Here the search runs over 13 crystals that contain nickel, seeking a mean nearest-neighbour distance of 2.58 Å within 0.02 Å. We compute one candidate at a time, with PBEsol in Quantum ESPRESSO 7.5. We already have the mean atomic mass for all candidates. These values are listed here.

| candidate | mean atomic mass (u) |
|---|---|
| Ni3Pt2Ru3 (P4mm) | 108.68 |
| TiAlNi2 (Heusler) | 48.06 |
| NiRu2 (P6_3/mmc) | 86.94 |
| MnFeNi5Ru (Pmm2) | 63.16 |
| MgMn2Ni4Si (R-3m) | 49.63 |
| Ni3Sn4 (C2/m) | 92.99 |
| YNi2GeB2 (I4/mmm) | 50.09 |
| In2NiSnO6 (P-6m2) | 50.30 |
| Ni6Ge2P (P-62m) | 58.71 |
| CrNiB8 (C2/m) | 19.72 |
| MgNi3B (Pm-3m) | 42.24 |
| Ca2NiMoO6 (Fm-3m) | 33.08 |
| CoNi3SiGe (P3m1) | 55.95 |

Among crystals that contain nickel, a higher mean atomic mass has mostly gone together with a larger mean nearest-neighbour distance in earlier results, and we use this to choose. Our first choice is CoNi3SiGe. Its mean nearest-neighbour distance is 2.32 Å. Too low. The next candidate, NiRu2, has a higher mean atomic mass (86.94 u) and gives 2.55 Å. A straight line through the last two results puts the target at a mean atomic mass of about 90.98 u. Of the candidates left, Ni3Sn4 comes nearest (92.99 u), and it gives 2.57 Å. This is the crystal we were looking for, and the search ends here.